The question is which of 15 crystals that contain scandium has a density of 5.721 g/cm³, within 0.200 g/cm³. The density is calculated for one candidate at a time with MACE-MPA-0 in MACE. The following table gives the mean atomic mass of each candidate, which is already known.

```json
[
  {"candidate": "YSc5N6 (C2/m)", "mean atomic mass (u)": 33.1},
  {"candidate": "La3ScO6 (Cm)", "mean atomic mass (u)": 55.8},
  {"candidate": "ScGaO3 (R-3)", "mean atomic mass (u)": 32.5},
  {"candidate": "YSc2In2N5 (C2/c)", "mean atomic mass (u)": 47.8},
  {"candidate": "ScAl4Ga3N8 (Cm)", "mean atomic mass (u)": 29.6},
  {"candidate": "ScAu2 (I4/mmm)", "mean atomic mass (u)": 146.3},
  {"candidate": "Y2Sc3AlN6 (C2/m)", "mean atomic mass (u)": 35.3},
  {"candidate": "YSc2InN4 (I-4m2)", "mean atomic mass (u)": 43.7},
  {"candidate": "ScPdSi (P-62m)", "mean atomic mass (u)": 59.8},
  {"candidate": "ScGa2InN4 (Pm)", "mean atomic mass (u)": 44.4},
  {"candidate": "Y2Sc4As3Te3 (P-1)", "mean atomic mass (u)": 80.4},
  {"candidate": "ScAuGe (P6_3mc)", "mean atomic mass (u)": 104.9},
  {"candidate": "YSc2BiO6 (P-3m1)", "mean atomic mass (u)": 48.4},
  {"candidate": "Sc2GaInN4 (I-4m2)", "mean atomic mass (u)": 41.3},
  {"candidate": "Sc2ZrPbO6 (I-42m)", "mean atomic mass (u)": 48.4}
]
```

For crystals that contain scandium, earlier results point to a link: a higher mean atomic mass usually comes with a higher density. The search uses this as a guide.

A first calculation, for ScAl4Ga3N8, yields a density of 4.276 g/cm³. Too low. Next comes YSc2BiO6, whose mean atomic mass is higher, at 48.4 u, and its result is 5.597 g/cm³. This crystal is the one the search was looking for, found after two runs.